This search determines the pressure that gives InB5N6 (P-62m) an effective electron mass of 0.335 mₑ within 0.005 mₑ. Each run is an r2SCAN+D3(BJ) calculation in VASP. No runs can be made at settings other than 0, 2, 4 and 6 GPa.

The first run, at 0 GPa, gives 0.403 mₑ. The first run used the setting at one end of the range. Its value was too high. Only settings on one side are left, so 2 GPa is next. It gives 0.359 mₑ. A linear estimate based on the last two runs gives roughly 3.1 GPa. The next run uses 4 GPa, nearest to that, and yields 0.333 mₑ. The run at 4 GPa gives 0.333 mₑ, which meets the target of 0.335 mₑ after three runs.